## Finding the biaxial strain in the (0001) plane at which GaIn5P6 (P3m1) reaches a target band gap

Which biaxial strain in the (0001) plane gives GaIn5P6 (P3m1) a band gap of 0.31 eV? We accept results within 0.01 eV. The calculations use Quantum ESPRESSO with PBEsol. The choice is limited to -2, -1, 0, +1 and +2 %. A run at a setting in between is not possible.

At 0 %, the first run gives 0.43 eV.

Too high. With only one point, the direction is unclear. A run at -1 % gives 0.48 eV.

By a straight line through the last two runs, the target lies near +2.4 %. The nearest setting is +2 %. It yields 0.31 eV.

That is within the tolerance, so the search stops here.